Runs with PET-OMAD-S+D3(BJ) in UPET are used to find the pressure at which the lattice parameter b of AlB3N4 (Pmm2) equals 6.355 Å within 0.040 Å. Calculations are available only at the following settings: 0, 1, 2, 3 and 4 GPa.

The search begins at 0 GPa, with a result of 6.639 Å. So far the result is too high. It is known that pressure usually shortens the lattice parameters. The search therefore continues with 2 GPa and obtains 6.234 Å.

Drawing a straight line through the last two results puts the target near 1.4 GPa. At the nearest setting, 1 GPa, the result is 6.422 Å. Neither 1 GPa nor 2 GPa gives a result within the tolerance, although the target of 6.355 Å falls between them and no setting lies in between. Of the two, 1 GPa comes closer, with 6.422 Å. A straight line through both results meets the target at roughly 1.4 GPa.